# Screening films with (010) faces that contain arsenic for a target ionisation energy

This study searches among 10 films with (010) faces that contain arsenic for one with an ionisation energy of 5.280 eV, to within 0.030 eV, calculating candidates one by one with r2SCAN in VASP.

The band gap of each candidate is already known from earlier calculations and is listed in the table below.

| candidate | crystal structure | film | band gap (eV) |
|---|---|---|---|
| Al5SbAs3P(010) | Cm | 8.1 Å | 1.488 |
| Al2GaInSbAs3(010) | Cm | 8.3 Å | 1.341 |
| Al2GaSb2As(010) | Imm2 | 12.7 Å | 0.741 |
| Al2GaAsP2(010) | Imm2 | 7.8 Å | 1.532 |
| GaIn4Sb3As2(010) | Cm | 8.9 Å | 1.122 |
| GaIn2SbAs2(010) | Imm2 | 6.4 Å | 0.478 |
| GaIn2AsP2(010) | Imm2 | 6.1 Å | 0.784 |
| Al4GaAs5(010) | Cm | 4.0 Å | 2.236 |
| AlIn2Sb2As(010) | Imm2 | 6.6 Å | 0.524 |
| In4AsP3(010) | Cm | 4.2 Å | 2.242 |

Previous work on films with (010) faces that contain arsenic indicates that a larger band gap usually accompanies a higher ionisation energy. This relation helps decide which candidate to try next.

The first calculation, for Al2GaAsP2(010), yields an ionisation energy of 5.705 eV.

To bring the value down toward the target, we move to a smaller band gap with GaIn2AsP2(010), whose band gap is 0.784 eV. Its result is 5.086 eV.

Joining the last two results with a straight line points to a band gap of about 1.018 eV. Among those still untried, GaIn4Sb3As2(010) (1.122 eV) is nearest, and its result is 4.886 eV.

The calculation for GaIn4Sb3As2(010) did not follow the rule of thumb, as its result lies further from the target. The band gap is thus only a rough guide, and the search proceeds. Since the last result is too low, Al5SbAs3P(010) is chosen next for its larger band gap of 1.488 eV. The calculation gives 5.593 eV.

A straight line through the last two results puts the target at a band gap of about 1.326 eV. Of the candidates left, Al2GaInSbAs3(010) (1.341 eV) comes nearest, and it gave 5.288 eV.

This crystal is therefore the one that was looked for, and the search ends here.